At which biaxial strain in the (10-10) plane does the mean nearest-neighbour distance of AlAs (wurtzite) come to 2.422 Å, within 0.002 Å? PBEsol calculations in Quantum ESPRESSO 7.5 were used to find out. No runs could be made outside the settings -3, -2, -1 and 0 %.

A first calculation at -2 % returned 2.434 Å.

The last result was too high. The next setting, -3 %, was chosen on the side indicated by the fact that stretching a crystal usually moves its atoms apart. It gave 2.422 Å. That value lay within the tolerance, and the search was closed.